### Finding the strain along the line at right angles to a shortest lattice vector under uniaxial stress that gives WS2 (single layer) the desired minimum direct gap

This section follows a search for the strain along the line at right angles to a shortest lattice vector under uniaxial stress that brings the minimum direct gap of WS2 (single layer) to 1.85 eV, with a tolerance of 0.01 eV, based on PBEsol runs in Quantum ESPRESSO. Runs are available at 0, +0.8, +1.6 and +3.2 % and at no other settings, which means the setting in question can only be one of these.

The search begins at +3.2 %, where the result is 1.74 eV.

With the first run placed at an extreme setting and its result too low, the remaining choices all lay on one side of it. The search therefore continued with +0.8 %, and the result there was 1.89 eV.

From a straight line through the last two runs, the target should be reached at about +1.44 %. The next run is therefore made at +1.6 %, the nearest setting available, and gives 1.85 eV.

This lies within the tolerance, so the search ends here after three runs.

The table below lists every run described above, in the order in which it was carried out.

| strain (%) | minimum direct gap (eV) |
|---|---|
| 3.2 | 1.74 |
| 0.8 | 1.89 |
| 1.6 | 1.85 |